To find the strain along [110] under uniaxial stress that brings the transverse strain of SiGeSn2 (P-4m2) to -0.29 % within 0.03 %, a series of LAK calculations was run in VASP. Calculations are, however, available only at -1, -0.5, +0.5 and +1 %, so the answer must be drawn from these settings alone.

The calculation at -0.5 % returns 0.14 %. It is known that a crystal that is stretched in one direction usually shrinks across it. As the result obtained so far is too high, the search moves accordingly to +0.5 %, where the value is -0.14 %. A straight line through the last two runs reaches the target at about +1.04 %. The nearest available setting is +1 %, which gives -0.27 %. As this is within the tolerance of the target, the search is complete, having required three runs in all.